We are looking among 9 nitrogen-doped crystals for one with a gap between filled and empty levels of 0.472 eV, to within 0.030 eV. Each candidate is calculated separately with PBEsol in the unnamed code. From earlier calculations we already know the change in volume per atom of every candidate. Here they are:

```
candidate	crystal structure	defect	change in volume (%)
In2O3	Ia-3	N-doped, cell of 40 atoms	0.36
Sc2O3	C2/m	N-doped, cell of 30 atoms	0.59
MgVO3	Cmcm	N-doped, cell of 40 atoms	0.01
TaNbO5	P2/m	N-doped, cell of 28 atoms	0.65
VTlO3	Pbcm	N-doped, cell of 40 atoms	-0.40
Al3GaO6	Cm	N-doped, cell of 30 atoms	0.89
GaCuO2	P6_3/mmc	N-doped, cell of 32 atoms	0.40
SiGeO4	C222_1	N-doped, cell of 24 atoms	0.67
La5YO9	Cm	N-doped, cell of 30 atoms	0.37
```

Among nitrogen-doped crystals, a larger change in volume per atom mostly goes with a larger gap between filled and empty levels, according to earlier results. This tells us where to look first.

For N-doped MgVO3, the first candidate, the gap between filled and empty levels is 0.113 eV. To bring the value up we choose a larger change in volume per atom: N-doped La5YO9 has 0.37 % and gives 0.478 eV. That is within the tolerance, so this is the crystal we were looking for.